Search among crystals that contain zirconium for a target band gap

Which of 13 crystals that contain zirconium has a band gap of 1.72 eV, within 0.20 eV? The band gap is calculated with PBE in GPAW 26.7.0, one candidate at a time. Before these calculations, each structure was relaxed with PBEsol.

Each candidate is listed with its known mean atomic mass:

<table>
<tr><th>candidate</th><th>mean atomic mass (u)</th></tr>
<tr><td>BaZr2PbO6 (Amm2)</td><td>62.30</td></tr>
<tr><td>ZrHfN2O (Cm)</td><td>62.75</td></tr>
<tr><td>ZrSi3O8 (C2)</td><td>25.29</td></tr>
<tr><td>ZrTiSnPbO6 (Imm2)</td><td>56.10</td></tr>
<tr><td>ZrHf2SnO8 (P1)</td><td>57.91</td></tr>
<tr><td>ZrTaC2 (R-3m)</td><td>74.05</td></tr>
<tr><td>Ca2ZrTiO6 (R3m)</td><td>31.52</td></tr>
<tr><td>Zr3Nb3SnSb (R3)</td><td>99.11</td></tr>
<tr><td>Zr3N2 (R-3c)</td><td>60.34</td></tr>
<tr><td>ZrO2 (Pbcn)</td><td>41.07</td></tr>
<tr><td>ZrV2Co2 (I4/mmm)</td><td>62.19</td></tr>
<tr><td>Mg2ZrTiO6 (I4/m)</td><td>28.37</td></tr>
<tr><td>ZrHf3C4 (Pm-3m)</td><td>84.34</td></tr>
</table>

For crystals that contain zirconium, earlier results link a higher mean atomic mass to a smaller band gap in most cases. The choice follows this rule.

BaZr2PbO6 is calculated first and gives 3.49 eV. Too high. Next is a crystal with a higher mean atomic mass: ZrHf3C4, at 84.34 u. It gives 0.00 eV. Following a linear estimate, the target should lie at a mean atomic mass of about 73.48 u. No remaining crystal is closer to this than ZrTaC2, at 74.05 u. Its result is 0.00 eV. The value falls short of the target, so the next candidate has a lower mean atomic mass. ZrHfN2O, at 62.75 u, gives 1.80 eV. This meets the target within the tolerance, so the search ends here with this crystal.